Calculations with PBEsol in Quantum ESPRESSO are used to find the strain along [0001] under uniaxial stress at which the minimum direct gap of Si3N4 (P6_3/m) equals 4.677 eV to within 0.020 eV. No settings other than -2.4, -1.6, -0.8 and 0 % can be run.

A first run at 0 % gives a value of 4.380 eV. With -1.6 %, the next run gives 4.608 eV. This follows from the first run, which used the outermost setting and returned a value that was too low, so only one side of the range was left to search.

By a linear estimate the target lies at about -2.08 %. The nearest setting, -2.4 %, is run next and gives 4.717 eV. Neither -2.4 % nor -1.6 % gives a result within tolerance, although the target of 4.677 eV lies between them and no setting exists in between. The better of the two is -2.4 %, at 4.717 eV. A linear estimate places the target at approximately -2.11 %.